The task is to find the share of Cr replaced by Al at which Cr2CdS4 (spinel) has a longitudinal speed of sound of 5.73 km/s, to within 0.03 km/s. The calculations use PET-OMat-S in UPET 0.3.1. Only the settings 0, 25, 50, 75 and 100 % are available for runs.

We start at 100 % and obtain 5.82 km/s. The first result, taken at an end of the range, was too high. This leaves only one direction open. Running with 75 % gives 5.75 km/s. This falls within the tolerance. The search is complete after two runs.